Screening crystals that contain silicon by minimum direct gap

Among 10 crystals that contain silicon, we look for one with a minimum direct gap of 2.3 eV within 0.3 eV. DSH calculations in VASP handle one candidate after the other. The crystal structures come from an earlier relaxation with HSE06.

The table below lists the mean atomic mass of each candidate, which is already known.

| candidate | structure | mean atomic mass (u) |
|---|---|---|
| SiGeO4 | F-43m | 27 |
| BaSiF6 | R-3m | 35 |
| SiGe2SnO8 | Immm | 35 |
| SiO2 | C222_1 | 20 |
| SiSnPb2O8 | Immm | 57 |
| HfSiO4 | F-43m | 45 |
| Ca2SiO4 | I4/mmm | 25 |
| TiSiO4 | F-43m | 23 |
| SiC | zinc blende | 20 |
| CdCu2SiSe2S2 | Fmm2 | 61 |

For crystals that contain silicon, earlier results link a higher mean atomic mass to a smaller minimum direct gap in most cases, and the choice of the next candidate follows this trend. The first candidate is HfSiO4, with a minimum direct gap of 9.4 eV. To bring the value down, the next candidate is CdCu2SiSe2S2, with a higher mean atomic mass of 61 u. It gives 2.4 eV. The result falls within the tolerance of the target, so this crystal is the one sought, found after two runs.